Which of 10 crystals of two elements has a band gap of 6.51 eV, within 0.20 eV? This is found by calculations with r2SCANh in VASP, one candidate at a time.

The mean atomic mass of each candidate is available beforehand. It is shown here.

\begin{tabular}{lr}
\hline
candidate & mean atomic mass (u) \\
\hline
KBr (zinc blende) & 59.5 \\
SrO (zinc blende) & 51.8 \\
PbSe (zinc blende) & 143.1 \\
SrO (P6\_3/mmc) & 51.8 \\
MgI2 (fluorite) & 92.7 \\
KCl (rock salt) & 37.3 \\
PbSe (rock salt) & 143.1 \\
BeSe (zinc blende) & 44.0 \\
RbBr (rock salt) & 82.7 \\
BeTe (zinc blende) & 68.3 \\
\hline
\end{tabular}

Among crystals of two elements, a higher mean atomic mass has mostly been found together with a smaller band gap. The choice of candidates is guided by this.

The first choice is BeSe, with a result of 3.66 eV.

Too low a value is found. Next comes KCl, whose mean atomic mass is lower, at 37.3 u. The result is 6.53 eV.

This is the crystal that was looked for, and the search ends.